Which of the 8 crystals of space group Pm that contain germanium has a density of states near the Fermi level of 0.261 states/eV per atom? A result within 0.002 states/eV per atom is accepted, and the density of states near the Fermi level is obtained for each candidate separately from WC calculations in GPAW. Prior to these calculations, each crystal structure was relaxed with r2SCAN. The following table gives the known mean atomic mass of every candidate.

| candidate | mean atomic mass (u) |
|---|---|
| ZrHfSiGe | 93 |
| CoNi3Si3Ge | 49 |
| Co3PtSi2Ge2 | 72 |
| PtIrSiGe | 122 |
| Pt4SiGe3 | 128 |
| CoPt3Si3Ge | 100 |
| PdPtSiGe | 101 |
| Ni4SiGe3 | 60 |

Among crystals of space group Pm that contain germanium, a higher mean atomic mass has mostly been found to go with a lower density of states near the Fermi level. The choice of candidates is guided accordingly. The first candidate is Pt4SiGe3, and its density of states near the Fermi level is found to be 0.252 states/eV per atom. The value lies below the target. A candidate with a lower mean atomic mass is therefore needed, and PtIrSiGe, with 122 u, is calculated, giving 0.155 states/eV per atom. For PtIrSiGe, the value departs from the target instead of approaching it, which shows that the mean atomic mass is not the only factor. The search goes on. Since the result falls short of the target, the next candidate should have a lower mean atomic mass. Co3PtSi2Ge2 is chosen (72 u), and 0.406 states/eV per atom is obtained. Drawing a straight line through the two most recent results places the target near a mean atomic mass of 101 u. The candidate closest to this is PdPtSiGe (101 u), which yields 0.262 states/eV per atom. This crystal meets the target within the tolerance, and no further candidates are examined after four runs.